The task is to identify, among 17 films with (100) faces that contain sulfur, a crystal whose electron affinity equals 4.45 eV within 0.07 eV. Calculations are performed with r2SCAN in VASP for one candidate at a time. For each candidate, the band gap is already known from previous calculations, as the table shows.

| candidate | crystal structure | film | band gap (eV) |
|---|---|---|---|
| CsAg3S2(100) | C2/m | 7.3 Å | 1.258 |
| ZrSO(100) | P4/nmm | 7.2 Å | 2.198 |
| Zn2CdSeS2(100) | I-4m2 | 9.9 Å | 2.188 |
| CdHg4S5(100) | Imm2 | 8.3 Å | 1.175 |
| MgZn4S5(100) | Imm2 | 5.7 Å | 3.088 |
| Cd6TeS5(100) | C2 | 12.6 Å | 1.691 |
| KAuS(100) | Cmcm | 12.5 Å | 2.413 |
| NaLuSeS(100) | I4_1md | 11.2 Å | 2.639 |
| Cd5SeS4(100) | Imm2 | 6.2 Å | 2.095 |
| Zn2CdS3(100) | Cmc2_1 | 5.9 Å | 3.107 |
| Ag2S(100) | P4_32_12 | 8.9 Å | 1.216 |
| Pb4TeSeS2(100) | C2/m | 21.1 Å | 0.924 |
| Li2GePbS4(100) | I-42m | 16.2 Å | 2.255 |
| Zn5SeS4(100) | Imm2 | 3.8 Å | 3.265 |
| LaHS(100) | P4/nmm | 4.1 Å | 2.888 |
| ZnCd2SeS2(100) | I-4m2 | 8.1 Å | 1.945 |
| TlS(100) | I4/mcm | 7.7 Å | 1.686 |

For films with (100) faces that contain sulfur, earlier results indicate that a larger band gap mostly comes with a smaller electron affinity, so the next candidate is picked accordingly.

The first candidate is KAuS(100), for which the electron affinity comes out as 2.17 eV. Because the last result is too low, we move to CdHg4S5(100), whose band gap of 1.175 eV is smaller. The calculation yields 4.70 eV. From the last two results on a straight line, the target lies at about 1.297 eV in band gap. The run on CsAg3S2(100) (1.258 eV) gives 2.94 eV. The result is below the target, so we continue with Ag2S(100), a candidate with a smaller band gap (1.216 eV), and obtain 4.45 eV. The crystal therefore matches the target within the tolerance and is the one the search was looking for.